Choice of share of Gd replaced by Y for a target net spin moment per atom in GdScO3 (Pnma)

Task: find the share of Gd replaced by Y that brings the net spin moment per atom of GdScO3 (Pnma) to 0.7 μB (tolerance 0.1 μB). Method: PBEsol, program: the unnamed code. Admissible settings: 0, 25, 50 and 75 %. No intermediate values can be computed.

First run: 75 %, result 0.3 μB. The first run lies at a limit of the range, and its result is too low. Only one direction is left. The run at 25 % gives 1.1 μB. The linear estimate from the last two runs is about 50 %. The next run is at the nearest setting, 50 %, and gives 0.7 μB. This meets the target 0.7 μB within the tolerance. The search ends, having taken three runs.